We searched 14 crystals that contain lithium for one with a band gap of 6.17 eV, within 0.20 eV. Each candidate was calculated in turn with HSE06@PBE in GPAW 26.7.0. Before these calculations, the structures were relaxed with PBE.

The known mean atomic mass of every candidate is listed below.

```
candidate            mean atomic mass (u)
LiInBr2 (P4/mmm)                     70.4
CsLiBr2 (P4/nmm)                     74.9
LiCNO (R3m)                          12.2
NaLiAg2O2 (C2/c)                     46.3
Li2ZnSnS4 (Pmn2_1)                   40.8
CaLiF3 (Cmcm)                        20.8
LiLaSn2O6 (Fm-3m)                    47.9
LiI (wurtzite)                       66.9
SrLi2Ta2O7 (I4/mmm)                  47.9
LiBiTe2 (R-3m)                      117.8
Li4H3IO3 (P2_1/m)                    18.7
Li4AlGa3O8 (C2)                      24.5
LiNO3 (R3m)                          13.8
Li2AgBr3 (C2/m)                      60.2
```

Among crystals that contain lithium, a higher mean atomic mass mostly goes with a smaller band gap, according to earlier results. This trend guided the search.

The first calculation, for NaLiAg2O2, gives 2.07 eV. To raise the result, we chose LiNO3, whose mean atomic mass is lower (13.8 u). This gives 4.66 eV. The result falls short of the target. LiCNO, with its lower mean atomic mass of 12.2 u, gives 6.19 eV. The result lies within the tolerance. This crystal is the one sought for a target of 6.17 eV, found after three runs.